This section searches 11 crystals of space group C2/m that contain nickel for a longitudinal speed of sound of 5.76 km/s, within 0.03 km/s. Calculations are done individually with LAMMPS, using MEAM.

Values of volume per atom for each candidate, from earlier calculations, are listed below.

```json
[
  {"candidate": "Fe2Co4Ni", "volume per atom (Å³)": 11.329},
  {"candidate": "Ni3Cu4", "volume per atom (Å³)": 11.411},
  {"candidate": "Fe5Ni", "volume per atom (Å³)": 11.698},
  {"candidate": "Ni4Pt3", "volume per atom (Å³)": 12.825},
  {"candidate": "CoNi4", "volume per atom (Å³)": 10.968},
  {"candidate": "Ni5Pt", "volume per atom (Å³)": 11.738},
  {"candidate": "MnFeNi2", "volume per atom (Å³)": 11.560},
  {"candidate": "FeNi4", "volume per atom (Å³)": 11.186},
  {"candidate": "Fe3CoNi8", "volume per atom (Å³)": 11.237},
  {"candidate": "Fe2Co2Ni", "volume per atom (Å³)": 11.452},
  {"candidate": "MnFe3Ni8", "volume per atom (Å³)": 11.347}
]
```

Earlier results show that longitudinal speeds of sound of crystals of space group C2/m that contain nickel mostly fall as their volumes per atom rise. The choice of candidates follows this.

Ni3Cu4 is calculated first and gives 5.31 km/s.

Too low. Moving to a smaller volume per atom, the next run is FeNi4 (volume per atom 11.186 Å³), with a result of 5.78 km/s.

Result: FeNi4, with 5.78 km/s. The target of 5.76 km/s is met after two runs.